The task was to find the pressure that brought the mean nearest-neighbour distance of Si (diamond) to 2.3496 Å, within 0.0008 Å. Each run was a spline MEAM calculation done in LAMMPS. We could only run calculations at 0, 0.5, 1 and 1.5 GPa, so we limited the search to these settings.

We started at 0 GPa and got 2.3515 Å.
At this point the value was too high. We knew that pressure usually brings the atoms closer together, so we chose 0.5 GPa as the next setting, on the side that this pointed to. It gave 2.3474 Å.
The results for 0 GPa and 0.5 GPa lay on either side of the target of 2.3496 Å, but each was outside the tolerance. Because 0 GPa and 0.5 GPa were adjacent settings, the search stopped here. The nearest result came from 0 GPa, at 2.3515 Å. Interpolating linearly, we found that the target would be met at about 0.23 GPa.